The task is to find a pressure for AlCuI3Br (Cm). At that pressure, the effective electron mass should be 0.520 mₑ, within 0.005 mₑ. Calculations with LDA in CP2K answer this. The settings at which a calculation may be performed are restricted to 0, 0.5, 1 and 1.5 GPa.

A first calculation at 0 GPa gives 0.608 mₑ. An end setting was tried first, and the value was too high. The remaining settings all lie on one side of it. Next comes 0.5 GPa, which gives 0.564 mₑ. The last two runs give a straight line. That line hits the target at roughly 1.00 GPa. So the next run is at 1 GPa. It yields 0.531 mₑ. Progress, but not enough. The next run goes further, to 1.5 GPa. The result is 0.505 mₑ. No setting meets the target of 0.520 mₑ. The target lies between the results for 1 GPa and 1.5 GPa. These two settings are neighbours. Neither result is within the tolerance. The closest is 1 GPa, at 0.531 mₑ. A straight line between the two results reaches 0.520 mₑ at about 1.21 GPa.